Finding the strain along [001] under uniaxial stress at which TaNbO5 (Pm) has a given transverse strain

We want the transverse strain of TaNbO5 (Pm) to be -0.872 %, within 0.090 %. The question is which strain along [001] under uniaxial stress gives this. Calculations with LDA in VASP answer it. Only the following settings can be computed: -2, -1, +1 and +2 %.

First, a run at +1 %. This gives -0.398 %. The value so far is too high. We know that a crystal that is stretched in one direction usually shrinks across it. So the next setting is +2 %, on the side this points to. It gives -0.906 %. The result lies within the tolerance. We are done after two runs. Between the runs, interpolation puts the exact value of -0.872 % at about +1.93 %.